Here we search for the biaxial strain in the (10-10) plane that gives YScO3 (P6_3/mmc) a minimum direct gap of 3.287 eV, within 0.004 eV, using PBE in Quantum ESPRESSO. Keep in mind that runs can be done at -1.2, 0, +1.2 and +2.4 % and nowhere in between.

A first run at 0 % gives 3.264 eV.
The value is too low. With only one run we cannot yet tell which direction raises it, so a second run follows at +2.4 %: 3.200 eV.
A straight line through the last two runs reaches the target at about -0.9 %. The nearest available setting is -1.2 %, which gives 3.285 eV.
That is close enough to the target of 3.287 eV, and we are done after three runs.